We want a crystal among 15 crystals that contain magnesium whose elastic constant C44 is 27.9 GPa to within 4.0 GPa. Each candidate is calculated separately with rigid-ion Morse in LAMMPS. From earlier calculations, the candidates have the following volumes per atom:

| candidate | structure | volume per atom (Å³) |
|---|---|---|
| Mg4SiSnO8 | P3m1 | 11.658 |
| MgTi2CoO6 | R3 | 10.584 |
| Mg3ZnSn2O8 | R-3m | 11.508 |
| Mg5CoO6 | P3m1 | 12.049 |
| MgGeO3 | R-3 | 9.925 |
| MgZn5O6 | P31m | 11.703 |
| MgZn3O4 | P4/mmm | 9.171 |
| SrMgTi2O6 | Fm-3m | 11.604 |
| MgAl2O4 | spinel | 9.391 |
| MgO | P6_3mc | 12.120 |
| Mg3Zn2O5 | R-3m | 9.334 |
| MgZnO2 | P-4m2 | 11.883 |
| MgSiO3 | R-3 | 9.257 |
| MgO | wurtzite | 12.059 |
| Sr3MgO4 | P4/mmm | 15.490 |

The choice follows a trend from earlier results for crystals that contain magnesium: where the volume per atom is larger, the elastic constant C44 is mostly lower. For MgZn5O6, the first candidate, the calculated elastic constant C44 is 42.4 GPa. Since the value exceeds the target, we pick MgO (P6_3mc), with a larger volume per atom of 12.120 Å³. Its result is 29.2 GPa. With this result, the crystal fits the target of 27.9 GPa, and no further candidates are needed. The search took two runs.